At which biaxial strain in the (0001) plane does ScInN2 (R-3m) attain a maximum zone-centre phonon frequency without LO shift of 565 cm⁻¹ within 2 cm⁻¹? I address this question with MACE-MPA-0 in MACE 0.3.16. I could only run calculations at -1, 0, +1 and +2 %, so the answer is restricted to these settings.

My first run, at 0 %, gives 555 cm⁻¹. This is too low, and a single run does not show which direction to take, so I run a second calculation at +1 %. It gives 545 cm⁻¹.

A straight line through the last two runs reaches the target at about −1.0 %. The nearest available setting is −1 %, which gives 564 cm⁻¹. The result agrees with 565 cm⁻¹ within the tolerance, which concluded the search. In total I made three runs.